This search targets an in-plane stress of -0.7 GPa (within 0.1 GPa) for Sn2SeS3 (P3m1) by varying the biaxial strain in the (0001) plane. All runs use PBE+D3(BJ) in Quantum ESPRESSO. Only the settings -1, -0.5, +0.5 and +1 % could be computed, so the answer has to be chosen from among them.

My first run, at +0.5 %, gives 0.7 GPa. At this point my result was too high. It is known that more stretching needs more tensile stress, so the next setting I chose was -1 %, and it yielded -1.5 GPa. The last two runs, joined by a straight line, put the target at roughly -0.45 %. At -0.5 %, the nearest available setting, I find -0.7 GPa. This matches the target of -0.7 GPa within the tolerance, so I stopped the search after three runs.